Using TPSS in Quantum ESPRESSO 7.5, we look through 14 crystals that contain hafnium one by one for a band gap of 1.93 eV, within 0.20 eV. For the structures, we used geometries relaxed with PBE. The table below gives the mean atomic mass of each candidate, which is already known.

| candidate | structure | mean atomic mass (u) |
|---|---|---|
| Sr3HfTi2O9 | P4/mmm | 45 |
| ZrHfMo2N4 | P-6m2 | 65 |
| BaSrHfTiO6 | F-43m | 55 |
| BaHfAl2O6 | R32 | 47 |
| YZr2Hf | Pmm2 | 112 |
| HfSiC2 | P3m1 | 58 |
| Ba2HfTiO6 | Amm2 | 60 |
| Hf2TiSi3C6 | P31m | 47 |
| HfNbAlC | P-3m1 | 78 |
| Zr2HfO6 | C2 | 51 |
| ZrHf2TiS8 | C222 | 63 |
| ZrHfSi2O8 | I-4m2 | 38 |
| YZrHfTi | Cm | 102 |
| Sr2HfMnO6 | P4/mmm | 50 |

The choice is guided by earlier results for crystals that contain hafnium, in which candidates with a higher mean atomic mass mostly have a smaller band gap.

For ZrHf2TiS8, the first candidate, the calculated band gap is 0.26 eV. This is below the target, so we move to a crystal with a lower mean atomic mass, namely Sr3HfTi2O9 (45 u), which gives 1.98 eV. This is the crystal we were looking for, so the search ends here.